Finding the biaxial strain in the (001) plane that gives Ti8CN7 (Cmmm) a target volume per atom

We want the volume per atom of Ti8CN7 (Cmmm) to come to 9.742 Å³, give or take 0.020 Å³, and we look for the biaxial strain in the (001) plane that does this. Each run is an r2SCAN calculation in VASP. The available settings are 0, +1, +2 and +3 %, and no others can be used for a run.

At 0 %, the starting point, the result is 9.600 Å³.

The value so far is too low. Since stretching a crystal usually gives it more volume, the next run uses +1 %, which gives 9.752 Å³.

This is close enough to 9.742 Å³, so the search is complete after two runs.

Interpolated between the runs, exactly 9.742 Å³ corresponds to about +0.93 %.